# Mg3Cd2O5 (Immm): biaxial strain in the (001) plane for a specified density

For Mg3Cd2O5 (Immm), the biaxial strain in the (001) plane giving a density of 5.580 g/cm³, within 0.010 g/cm³, is located through MACE-MPA-0+D3(BJ) calculations in MACE 0.3.16. The answer must come from runs at 0, +1, +2 and +3 %, since these are the only settings that can be computed.

The search begins at 0 %, with a result of 5.721 g/cm³. Stretching a crystal usually lowers its density. As the value is too high, +1 % is the next setting to try. It gives 5.651 g/cm³. From a straight line through the last two points, the target lies near +2.0 %. At +2 %, the nearest setting, the result is 5.579 g/cm³. The result lies within the tolerance, and no further runs are needed.